## Tuning the band gap of C (diamond) by thickness of a hydrogen-capped film with (110) faces

At which thickness of a hydrogen-capped film with (110) faces does C (diamond) reach a band gap of 2.12 eV, within 0.02 eV? We determine this by PBE calculations with GPAW. Each run must use one of the settings 5.1, 8.8, 12.6 and 16.4 Å. Other settings are not available.

Run 1 is made at 16.4 Å. Result: 1.99 eV.
We started at the edge of the range of settings, and the value obtained there falls short of the target. This leaves only one side open. The second step therefore takes 8.8 Å, and the calculation returns 2.12 eV.
This is within tolerance. The answer is 8.8 Å, where the value is 2.12 eV (target 2.12 eV, two runs in total).